Problem: at which strain along [110] under uniaxial stress does the net spin moment per atom of AlCoNi (I4mm) reach 0.399 μB, within 0.003 μB? We answer this with PBE calculations in VASP 6.6.1. Calculations are available only at the following settings: -1.5, 0, +1.5 and +3 %.

Starting at 0 %, the calculation yields 0.380 μB.
Because the result is too low and one run gives no direction, we add a run at +3 %, which yields 0.400 μB.
This is within the tolerance, so the search ends.